Control of band gap in NaGaSi2O6 (C2/c) by strain along [100] under uniaxial stress

The objective is a band gap of 3.82 eV for NaGaSi2O6 (C2/c), to within 0.01 eV, by adjusting the strain along [100] under uniaxial stress. Each run is an LDA calculation in GPAW 26.7.0. The calculations were performed on structures that had been relaxed beforehand with PBE. Calculations are available only at the following settings: 0, +0.75, +1.5 and +2.25 %.

The first run, at 0 %, gives 3.93 eV. The opening run was placed at the end of the range and returned a value above the target. This leaves candidate settings on one side only. The run at +0.75 % follows and yields 3.89 eV.

Using a linear estimate from the last two runs, the target lies at about +2.06 %. The nearest available setting, +2.25 %, gives 3.81 eV. The result agrees with the target of 3.82 eV within the tolerance, so no further runs are needed.